The target was a volume per atom of 23.97 Å³, within 0.60 Å³. The candidates were 12 crystals that contain tin. I calculated one at a time, with MACE-MPA-0+D3(BJ) in MACE. These are the known mean atomic masses of the candidates:

| candidate | structure | mean atomic mass (u) |
|---|---|---|
| Si3Ge6SnPb2 | P31m | 88 |
| Si2SnO6 | C222 | 30 |
| HfGeSn2O8 | P2/m | 51 |
| ZrSn2S6 | C2/m | 58 |
| SnSeS | P-3m1 | 77 |
| Ba3Ti2SnO9 | Cmmm | 51 |
| Sn2Se3S | Pm | 84 |
| Cs2Sn2Br3Cl3 | P-4m2 | 85 |
| CaSnO3 | R3m | 41 |
| SnH4N2F2 | C2/m | 21 |
| Si2GeSnO8 | Pm | 31 |
| Ba4Hf2TiSnO12 | I4/mmm | 63 |

For crystals that contain tin, earlier results show a clear trend. A higher mean atomic mass usually means a larger volume per atom. So I picked candidates with that in mind.

First up was CaSnO3. The result was 13.46 Å³. That is too low, so I picked a crystal with a higher mean atomic mass: SnSeS, at 77 u. It gave 24.04 Å³. This one fits, so I stopped here.